This brief records a search among 16 crystals of space group P4/mmm for a shear modulus of 58 GPa (tolerance 3 GPa). Each candidate is calculated in turn with MACE 0.3.16 at the MACE-MPA-0 level.

Previous calculations give the following mean nearest-neighbour distances for the candidates.

```
candidate   mean nearest-neighbour distance (Å)
NbWSiC                                    2.375
Al5Co                                     2.636
Ca2TiSnO6                                 2.115
Al2TeS                                    2.779
TiCo2Ag                                   2.605
Cd2AgH3O                                  2.254
TaAlPt2                                   2.680
LiInSe                                    2.705
Al4CuRu                                   2.525
YPbPSe                                    2.965
Fe2Ni9Pt                                  2.505
MgZr2As3Cl                                2.673
LiMg6InO8                                 2.092
CuPdIr4                                   2.585
Mn2Zn3Ni                                  2.588
Zn3GeO4                                   2.130
```

In earlier results for crystals of space group P4/mmm, the mean nearest-neighbour distance and the shear modulus mostly move in opposite directions, so that a larger mean nearest-neighbour distance tends to accompany a lower shear modulus. This informs the choice of candidate.

1. The search starts with Al2TeS, and the result is 26 GPa.
2. The last value being too low, Al4CuRu follows, with a smaller mean nearest-neighbour distance of 2.525 Å. It returns 64 GPa.
3. A linear estimate places the target at a mean nearest-neighbour distance of about 2.565 Å. The closest remaining choice, CuPdIr4 with 2.585 Å, returns 58 GPa.

This crystal therefore meets the requirement, and the search concludes after three runs.